## Searching among crystals of space group P2_1 for a target volume per atom

Calculations with MACE-MPA-0 in MACE 0.3.16 are used to identify which of 12 crystals of space group P2_1 has a volume per atom of 11.337 Å³, to within 0.100 Å³. They are done one candidate at a time.

The mean atomic mass is already known for each candidate and is listed below.

```
candidate  mean atomic mass (u)
CoNiSiGe                     55
LuNbO4                       55
CoPdSiGe                     67
Al2NiPt                      77
ScNbO4                       34
HfSiN2O                      50
MgZnSi2N4                    25
TiNbO4                       34
CoNiSi2                      43
CoNiGe2                      66
Al2CoNi                      43
CoPtSiGe                     89
```

The choice is guided by earlier results for crystals of space group P2_1, which show that those with a higher mean atomic mass mostly have a larger volume per atom.

We begin with HfSiN2O, which gives 15.600 Å³.

This is too high, so a crystal with a lower mean atomic mass is chosen next: ScNbO4, with a mean atomic mass of 34 u. It gives 11.331 Å³.

The result falls within the tolerance, and the search among the crystals stops here after two runs.